The minimum direct gap of Si (diamond) should come to 1.605 eV, within 0.020 eV. The question is which thickness of a hydrogen-capped film with (111) faces achieves this, and PBEsol calculations in SIESTA settle it. Runs were possible at a fixed set of values, namely 6.3, 9.4, 12.6 and 15.7 Å.

At 6.3 Å, the first calculation yields 1.915 eV. The first run sat at one end of the range of settings, and its result came out too high. That leaves settings on one side only. The next run, at 9.4 Å, gives 1.699 eV. The change went the right way without arriving. So the next run moves on to 12.6 Å. It returns 1.604 eV. This meets the target closely enough, and the search ends.

Here are all the runs, in the order they were carried out.

```
thickness (Å)  minimum direct gap (eV)
6.3                              1.915
9.4                              1.699
12.6                             1.604
```